Which pressure gives YPtSb (half-Heusler) the wanted minimum direct gap

Runs with WC in Elk 10.4.9 are used to locate the pressure at which the minimum direct gap of YPtSb (half-Heusler) equals 0.36 eV, within 0.01 eV. All structures had been relaxed with PBEsol prior to the calculations. Settings that can be run are limited to 0, 0.5, 1, 1.5 and 2 GPa.

Initial setting 0 GPa. Result: 0.32 eV. The starting setting was the end of the available range, and its value was too low. The search can move in one direction only. Next: 0.5 GPa, giving 0.36 eV. The target was 0.36 eV, and this result is within tolerance. Done.